Finding the biaxial strain in the (111) plane that gives NaF (rock salt) the wanted density

This search looks for the biaxial strain in the (111) plane at which the density of NaF (rock salt) hits 2.840 g/cm³ to within 0.004 g/cm³, using PBEsol as implemented in ABINIT 10.8.3. Only -0.75, 0, +0.75 and +1.5 % are available as settings for a run.

Starting point: 0 %, which gives 2.813 g/cm³. The current result is too low. It helps to recall that stretching a crystal usually lowers its density. Following that, we moved to -0.75 %, with a result of 2.841 g/cm³. That is close enough to 2.840 g/cm³ to count, so the search ends after two runs. Interpolation between our runs puts the exact value of 2.840 g/cm³ at roughly -0.723 %.